Using Quantum ESPRESSO with LDA, we search for the pressure at which the lattice parameter a of ZrC (rock salt) equals 4.610 Å, allowing 0.005 Å. Runs can be performed at 0, 5, 10, 15 and 20 GPa, but not at any intermediate setting.

At 15 GPa, the first result is 4.558 Å.
The result so far is too low. Since pressure usually shortens the lattice parameters, we move to 10 GPa, which gives 4.584 Å.
A straight line through the last two runs reaches the target at about 5.0 GPa. The nearest available setting, 5 GPa, gives 4.611 Å.
This lies within the tolerance, which completes the search.